Calculations with PBEsol in SIESTA are used to find the shear strain between [001] and [100] at which the mean nearest-neighbour distance of BaCu2S2 (I4/mmm) equals 2.520 Å to within 0.002 Å. Within this work, runs are possible at 0, +1.8, +3.6 and +5.4 % and at no other settings.

The first run, at 0 %, gives 2.552 Å. A value that is too high at an end of the range leaves just one direction to go. So the search moves to +1.8 %. This run gives 2.542 Å.

The last two runs, joined by a straight line, place the target at about +5.8 %. At +5.4 %, the nearest setting to that, the result is 2.521 Å. With this value inside the tolerance, the search is complete after three runs.